Target: a mean nearest-neighbour distance of 2.23 Å, within 0.01 Å. Candidates: 12 crystals that contain arsenic. Method: GFN1-xTB in tblite 0.8.0, one calculation at a time. The mean atomic mass of each candidate is already known:

| candidate | structure | mean atomic mass (u) |
|---|---|---|
| Ga5AsP4 | Imm2 | 54.7 |
| Ga6In2BiAs6P | Imm2 | 83.6 |
| Al2Ga2SbAsP2 | Pm | 56.5 |
| AlGa4As5 | Cm | 68.0 |
| AlGa3As3P | Amm2 | 61.5 |
| Al5Ga2InAs6P2 | Pm | 56.3 |
| Ga4InAs2P3 | P1 | 63.6 |
| Al3BAs2P2 | Pm | 37.9 |
| In7BAs2P6 | Pm | 71.9 |
| B3AsN2 | Imm2 | 22.6 |
| AlGa4As3P2 | I-4m2 | 59.3 |
| AlGa4As5 | I-4 | 68.0 |

Earlier results for crystals that contain arsenic show a trend. Those with a higher mean atomic mass mostly have a larger mean nearest-neighbour distance. This guides the choice. Al2Ga2SbAsP2 is calculated first. It gives 2.41 Å. Too high. Next comes a crystal with a lower mean atomic mass, Al3BAs2P2 (37.9 u). Result: 2.23 Å. That is close enough to 2.23 Å. This crystal is the answer.